## Tuning the minimum direct gap of Al4Bi2O9 (Pbam) by biaxial strain in the (001) plane

We want the biaxial strain in the (001) plane that brings the minimum direct gap of Al4Bi2O9 (Pbam) to 2.53 eV, give or take 0.01 eV. Calculations with PBEsol, run in GPAW 26.7.0, are used to find it. Runs can only be done at -2.25, -1.5, -0.75 and 0 %. Nothing in between is available.

At 0 % the calculation returns 2.66 eV. Value too high on the first run, at the limit of the range. With only one side left to try, -1.5 % is the obvious next step. It returns 2.58 eV. By a linear estimate the target sits at about -2.44 %, so the next run is at the nearest available setting, -2.25 %. Result: 2.53 eV. This meets the target of 2.53 eV to within the tolerance, and the search ends.

All runs so far, in the order they were made:

| strain (%) | minimum direct gap (eV) |
|---|---|
| 0 | 2.66 |
| -1.5 | 2.58 |
| -2.25 | 2.53 |